We ask at which biaxial strain in the (001) plane the Fermi velocity of Ti2SiGe (C2/m) reaches 3.222 ×10⁵ m/s, within 0.020 ×10⁵ m/s. PBE calculations in the unnamed code answer this. Calculations are available only at -1.2, 0, +1.2 and +2.4 %.

The search begins at -1.2 %, with a result of 3.462 ×10⁵ m/s. The search began at an end of the available settings. That result exceeds the target. The next candidate is 0 %, on the only side left. It yields 3.383 ×10⁵ m/s.

The last two runs suggest, by a straight line, about +2.4 %. The closest setting we can use is +2.4 %. It yields 3.031 ×10⁵ m/s. A straight line through the last two runs reaches the target at about +1.1 %. The nearest available setting is +1.2 %. It gives 3.221 ×10⁵ m/s. This value is close enough to 3.222 ×10⁵ m/s. The search is complete after four runs.